This part of the report searches 10 crystals of three elements for one with a minimum direct gap of 4.335 eV, within 0.100 eV, and the minimum direct gap of each candidate is calculated in turn with HSE06@PBE in GPAW 26.7.0. These calculations start from crystal structures which had been relaxed with r2SCAN beforehand.

Since the mean atomic mass is already available for every candidate, it is given in the following table.

\begin{tabular}{lrr}
\hline
candidate & structure & mean atomic mass (u) \\
\hline
Y3AlO6 & R-3 & 39.0 \\
SiGeO4 & Pnc2 & 27.5 \\
Zr2HfO6 & I4/mmm & 50.8 \\
Mg5HgTe6 & Cm & 90.6 \\
AlInSe3 & Cm & 75.7 \\
ZnGeO3 & Pnma & 37.2 \\
Mg3Zn5Te8 & Pm & 88.8 \\
HfGe3O8 & P2/m & 43.7 \\
BaGe2O5 & P-1 & 45.3 \\
Mg3Te2Se & Imm2 & 67.8 \\
\hline
\end{tabular}

The choice of candidates was guided by earlier results for crystals of three elements, which show that those with a higher mean atomic mass mostly have a smaller minimum direct gap.

1. The first calculation was done for Mg3Te2Se, and the result is 2.971 eV.
2. This is too low, so the next candidate should have a lower mean atomic mass: HfGe3O8, with a mean atomic mass of 43.7 u, which gives 3.421 eV.
3. Since the result is too low, I chose a crystal with a lower mean atomic mass next, namely SiGeO4 (27.5 u), and it gives 5.316 eV.
4. According to a straight line through the last two results, a mean atomic mass of about 35.9 u should meet the target. The closest of the remaining crystals is ZnGeO3, with 37.2 u, which gives 3.842 eV.

Over four runs, no crystal with the desired properties turned up. According to the guiding rule and the values computed along the way, the mean atomic mass of the wanted crystal ought to lie between 27.5 u and 37.2 u, but none of the remaining candidates does. The nearest value we reached was ZnGeO3's, at 3.842 eV.